Which of 15 crystals that contain indium has a Debye temperature of 143 K, within 20 K? Candidates are calculated one after another with MACE-MPA-0, run in MACE. Earlier calculations give the following values of mean nearest-neighbour distance for the candidates.

```
candidate,structure,mean nearest-neighbour distance (Å)
SrLiIn3P4,P-43m,2.586
Al3In2As3P2,Imm2,2.453
Sc8AlInN10,P4/m,2.195
InCo4Ge3,R3,2.409
LiZr2InNi,Cmmm,2.657
AlIn3SbAs3,R3m,2.599
CsInS2,I4/mcm,2.786
In2Ni3Sb,P6/mmm,2.639
Ca2YInSe5,Cmc2_1,2.775
Sc2InCo,P4/mmm,2.828
Al3In2N5,R-3m,2.137
AlInBi2,R-3m,3.016
Sc4AlIn3N8,Pm,2.227
In3SbP2,I-4m2,2.645
InBi,zinc blende,2.942
```

Earlier results for crystals that contain indium show that those with a larger mean nearest-neighbour distance mostly have a lower Debye temperature. This was used to guide the choice. The first candidate is Ca2YInSe5, with a Debye temperature of 215 K. The value lies above the target. A larger mean nearest-neighbour distance is therefore sought, and Sc2InCo, at 2.828 Å, gives 317 K. The result for Sc2InCo moved away from the target, against the rule of thumb. So the mean nearest-neighbour distance is not all that counts. The search continues. To bring the result down, AlInBi2 is calculated next, with a larger mean nearest-neighbour distance of 3.016 Å. It gives 131 K. This crystal matches the target, so the search is stopped. Total: three runs.